**A worked example: the in-plane stress of NbWSeS3 (P3m1) as a function of the biaxial strain in the (0001) plane**

In this example, the question is at which biaxial strain in the (0001) plane the in-plane stress of NbWSeS3 (P3m1) reaches 2.78 GPa, within 0.60 GPa. To answer it, we run calculations with PBE+D3(BJ) in VASP. Keep in mind that runs can only be done at the following settings: -2.4, -1.2, +1.2 and +2.4 %.

Starting at −1.2 %, the result is −3.15 GPa.

So far the value is too low. Since more stretching needs more tensile stress, the next setting should lie on the side this points to, so we try +1.2 %. It gives 2.86 GPa.

We are now within the tolerance, which ends the search after two runs.